# A target minimum direct gap among crystals that contain cadmium

Which of 10 crystals that contain cadmium has a minimum direct gap of 4.88 eV, within 0.06 eV? Calculations with HISS in the unnamed plane-wave code, one candidate at a time, can find out.

For every candidate, the mean nearest-neighbour distance is known from previous calculations:

```
candidate    structure  mean nearest-neighbour distance (Å)
CdSiP2           I-42d                               2.3225
ZnCd3Se4          P3m1                               2.5709
ZnCd3S4           P3m1                               2.4565
ZnCd3Te4          P3m1                               2.7583
CdO           wurtzite                               2.1789
CdSiAs2          I-42d                               2.4229
Cd2SiO4         I4/mmm                               1.9113
CdGeP2           I-42d                               2.3787
CdAg2SnTe3S         Cc                               2.6033
CdO          rock salt                               2.3396
```

Earlier results for crystals that contain cadmium show that those with a larger mean nearest-neighbour distance mostly have a smaller minimum direct gap, which helps guide the choice. A calculation for CdO (wurtzite) opens the search and yields 1.88 eV. Since the value is below the target, Cd2SiO4 follows, its mean nearest-neighbour distance of 1.9113 Å being smaller. It returns 4.92 eV. This is the crystal the search was looking for, found after two runs.